## Which of the crystals that contain magnesium has the wanted formation energy

Here are 16 crystals that contain magnesium. We want one whose formation energy comes to −0.95 eV/atom, within 0.10 eV/atom. Candidates are calculated one after another with MACE-MPA-0 in MACE 0.3.16.

The mean nearest-neighbour distance of every candidate is known from previous calculations. Here they are.

```
candidate    structure  mean nearest-neighbour distance (Å)
MgHgS2             R3m                                2.502
Mg6ZnCdO8         C2/m                                2.132
Mg8TeSe3S4        P3m1                                2.529
Mg3ZnHg2Se6         P1                                2.573
MgZn3O4             Pm                                1.995
CaNdMg4          F-43m                                3.265
MgGeO3          I4/mcm                                1.947
MgCdSe2          I-42d                                2.624
Mg5ZnO6           C2/m                                2.125
Li2LuMg        Heusler                                3.069
MgZn4S3O2         Imm2                                2.108
LiMg2Zn        Heusler                                2.860
Mg5ZnSe6          Cmmm                                2.733
Mg4CdPdAs4          Pm                                2.659
MgGaIn2          I-4m2                                3.175
Mg2Al3GaO8          Cm                                1.920
```

In earlier results for crystals that contain magnesium, those with a larger mean nearest-neighbour distance mostly had a higher formation energy. This rule shapes which candidate comes next.

The search opens with Mg5ZnO6. Its formation energy is −2.60 eV/atom. The result is too low. The next pick is LiMg2Zn, with a larger mean nearest-neighbour distance of 2.860 Å. It returns −0.12 eV/atom. A linear estimate from the last two results points to a mean nearest-neighbour distance near 2.614 Å. The closest remaining candidate is MgCdSe2, with 2.624 Å. Its result is −0.94 eV/atom. The result falls within the tolerance. This is the crystal the search set out to find.